### Finding the biaxial strain in the (001) plane that gives AlGa5P6 (C222) a chosen density

For AlGa5P6 (C222), we search for the biaxial strain in the (001) plane at which the density equals 3.85 g/cm³ within 0.01 g/cm³. All runs use PET-OMAD-S in UPET. The set of possible settings consists of -2.4, -1.2, 0, +1.2 and +2.4 % and nothing in between.

The search begins at -2.4 %, which gives 3.95 g/cm³.

The current result is too high. We use the fact that stretching a crystal usually lowers its density and choose 0 % as the next setting. This run gives 3.85 g/cm³. The result meets the target 3.85 g/cm³ within the tolerance, and we stop here after two runs.